Which of 11 crystals that contain nitrogen has a formation energy of -0.8656 eV/atom, within 0.0500 eV/atom? We calculate the formation energy one candidate at a time with PBEsol in Quantum ESPRESSO.

The table below lists the mean nearest-neighbour distance for each candidate, taken from earlier calculations.

| candidate | structure | mean nearest-neighbour distance (Å) |
|---|---|---|
| Zr4Nb2C3N3 | Pm | 2.25 |
| Hf3Ta2N5 | C2/m | 2.20 |
| Sc2AgSiN4 | P-6m2 | 1.96 |
| ZrHf2Si3N8 | P1 | 1.81 |
| Ga5InN6 | P3m1 | 1.96 |
| TiTa2NbN4 | Pmm2 | 2.19 |
| TaNbN | Cm | 2.14 |
| YSc4InN6 | Pm | 2.23 |
| Nb4CN3 | R-3m | 2.18 |
| Ga3AsN2 | Imm2 | 2.03 |
| Hf2SN2 | Immm | 2.22 |

Earlier results for crystals that contain nitrogen show that those with a larger mean nearest-neighbour distance mostly have a lower formation energy. We use this to guide the choice.

1. A first calculation for Hf3Ta2N5 yields -1.6209 eV/atom.
2. Too low, so we turn to a smaller mean nearest-neighbour distance and pick Sc2AgSiN4 (1.96 Å). The result is -0.8731 eV/atom.

The result satisfies the target -0.8656 eV/atom, so the search ends here. It takes two runs.